### Density of LiCrRu2 (Heusler) as a function of biaxial strain in the (001) plane

The question is what biaxial strain in the (001) plane brings the density of LiCrRu2 (Heusler) to 9.02 g/cm³, give or take 0.01 g/cm³. It is settled by PET-MAD-S 1.6 calculations in UPET. The choice is restricted to -1, -0.5, 0, +0.5 and +1 %.

At +0.5 %, the first calculation gives 8.85 g/cm³. 0 % is tried next because the value so far is too low and stretching a crystal usually lowers its density. The result is 8.90 g/cm³. A straight line through the last two runs reaches the target at about -1.20 %. The nearest available setting, -1 %, gives 9.02 g/cm³. That meets the target of 9.02 g/cm³ within the tolerance, so no further runs are needed.